For LiAlO2 (R3m), we look for the share of Al replaced by Ga at which the electronic permittivity comes to 3.375 within 0.030. All runs use r2SCAN and are done in the unnamed code. Runs can be done at 0, 33.3, 66.7 and 100 %, but not at any setting in between or beyond.

The search begins at 0 %, with a result of 2.865.

Starting at one end of the range gave a value below what we want. From here the search can only go one way, so we try 33.3 %. The result is 3.026.

The direction was right, but the step fell short. Continuing to 66.7 % gives 3.191.

The change helped, just not enough, so we push on to 100 %. The result there is 3.380.

That meets the target of 3.375. The search is complete after four runs.

Interpolation between the runs places exactly 3.375 at about 99.1 %.